Sought is a crystal among 15 crystals of space group Pmmm that contain fluorine whose density of states near the Fermi level is 0.13 states/eV per atom (within 0.02 states/eV per atom). Candidates are calculated one after the other with PBEsol, using VASP.

For each candidate, the mean atomic mass is known beforehand. These values are listed here.

```
candidate   mean atomic mass (u)
TiCdH3F3                    27.5
CdSiH3F3                    25.1
Ti2Pb2P3F3                  66.0
Sn2INF4                     56.8
Ru2NClF2                    48.3
CdPbH3F3                    47.5
Sn2NClF4                    45.4
Mn2NClF2                    32.9
Ti2NClF2                    30.5
CdGeH3F3                    30.6
Fe2NClF2                    33.2
Y2PCl2F                     49.8
CdSnH3F3                    36.4
Sn2BrNF4                    50.9
Cr2NClF2                    31.9
```

The candidates were chosen with the help of a trend seen in earlier results for crystals of space group Pmmm that contain fluorine: where the mean atomic mass is higher, the density of states near the Fermi level is mostly higher as well.

A first calculation for Sn2NClF4 yields 0.60 states/eV per atom.

Since the value is too high, a lower mean atomic mass is looked for. CdSiH3F3 (25.1 u) is chosen and gives 0.09 states/eV per atom.

Fitting a straight line to the last two results gives a mean atomic mass of about 26.7 u. So TiCdH3F3 is next, at 27.5 u. Its result is 0.13 states/eV per atom.

Since the result lies within the tolerance of the target, the search among the crystals is ended here, after three runs.